The aim was a mean nearest-neighbour distance of 2.179 Å for KTaO3 (cubic perovskite), within 0.002 Å, by adjusting the biaxial strain in the (001) plane. All runs were PBE calculations in CP2K. The set-up only allows runs at -1.6, -0.8, 0, +0.8 and +1.6 %, so I can't check any intermediate values.

Starting at 0 %, I obtained 2.168 Å.

So far the value had come out too low. As stretching a crystal usually moves its atoms apart, the sensible next step was +0.8 %, and that run gave 2.174 Å.

Fitting a straight line to the last two runs points to about +1.47 %. The run at +1.6 %, as close to that as the settings allow, gave 2.180 Å.

That falls within the tolerance, so no further runs were needed.